Task: find which of 10 films with (11-20) faces that contain tellurium has an ionisation energy of 6.207 eV, within 0.030 eV. The ionisation energy is calculated for one candidate at a time with r2SCAN in VASP. Each candidate's band gap, as obtained in earlier calculations, is given here.

```json
[
  {"candidate": "GeSn2Te2Se(11-20)", "crystal structure": "P3m1", "film": "6.4 Å", "band gap (eV)": 0.70},
  {"candidate": "CdHg2Te3(11-20)", "crystal structure": "P3m1", "film": "9.2 Å", "band gap (eV)": 1.16},
  {"candidate": "Pb2TeS(11-20)", "crystal structure": "R-3m", "film": "10.9 Å", "band gap (eV)": 0.44},
  {"candidate": "ZnHg4Te5(11-20)", "crystal structure": "R3m", "film": "6.8 Å", "band gap (eV)": 1.15},
  {"candidate": "GaInTe2(11-20)", "crystal structure": "R-3m", "film": "4.3 Å", "band gap (eV)": 0.80},
  {"candidate": "MgTe(11-20)", "crystal structure": "wurtzite", "film": "9.2 Å", "band gap (eV)": 3.35},
  {"candidate": "MgPbTeSe(11-20)", "crystal structure": "R3m", "film": "6.4 Å", "band gap (eV)": 1.00},
  {"candidate": "CdPb4Te4S(11-20)", "crystal structure": "R3m", "film": "8.8 Å", "band gap (eV)": 1.31},
  {"candidate": "ZnAlSbTe(11-20)", "crystal structure": "R3m", "film": "6.5 Å", "band gap (eV)": 0.84},
  {"candidate": "MgZn2Te3(11-20)", "crystal structure": "P3m1", "film": "6.5 Å", "band gap (eV)": 2.17}
]
```

Among films with (11-20) faces that contain tellurium, earlier results show that a larger band gap mostly goes with a higher ionisation energy. This guides the choice of candidates.

The first candidate is ZnHg4Te5(11-20), with an ionisation energy of 5.172 eV. Too low. A candidate with a larger band gap is next, MgTe(11-20) (3.35 eV), which gives 6.195 eV. This crystal is the match, found after two runs.